At which pressure does the lattice parameter b of Cd4TeSeS2 (Pmm2) come to 3.929 Å, within 0.002 Å? This is found out here by a series of calculations with rev-vdW-DF2, carried out in VASP. Calculations can be run only at the following settings: 0, 1.5, 3 and 4.5 GPa.

The search is started at 4.5 GPa, where 3.916 Å is obtained.
A value that is too low has been obtained. As pressure usually shortens the lattice parameters, the next run is made at 3 GPa. This run yields 3.925 Å.
The direction of the last step was correct, but a larger change is needed. The calculation is therefore repeated at 1.5 GPa, and 3.935 Å is found.
For the target of 3.929 Å, the two neighbouring settings 1.5 GPa and 3 GPa bracket the value, but each misses it by more than the tolerance. The closest result is therefore taken: 3.925 Å, obtained with 3 GPa. A linear estimate places the target at about 2.4 GPa.

In the following table, the runs are shown in the sequence in which they were made.

| pressure (GPa) | b (Å) |
|---|---|
| 4.5 | 3.916 |
| 3 | 3.925 |
| 1.5 | 3.935 |